At which biaxial strain in the (001) plane does the density of Ti3MoSi3Ge (Pmm2) reach 5.596 g/cm³, within 0.010 g/cm³? I answer this with PET-MAD-S 1.6 calculations in UPET. I can run calculations only at the following settings: -2.4, -1.2, 0, +1.2 and +2.4 %.

Starting at 0 %, I get 5.558 g/cm³. So far the result is too low. Because stretching a crystal usually lowers its density, the next run used -2.4 %. It gives 5.702 g/cm³. With the target between the values at -2.4 % and 0 %, I choose -1.2 % next. The result is 5.625 g/cm³. I stop here without a hit. The target, 5.596 g/cm³, falls between the results for the adjacent settings -1.2 % and 0 %, and neither result is close enough. I record -1.2 % as the closest, with 5.625 g/cm³, and a linear estimate of about -0.7 % for the point where 5.596 g/cm³ would be reached.

For reference, I give the full list of runs in the order in which they were carried out.

```
strain (%)  density (g/cm³)
0                     5.558
-2.4                  5.702
-1.2                  5.625
```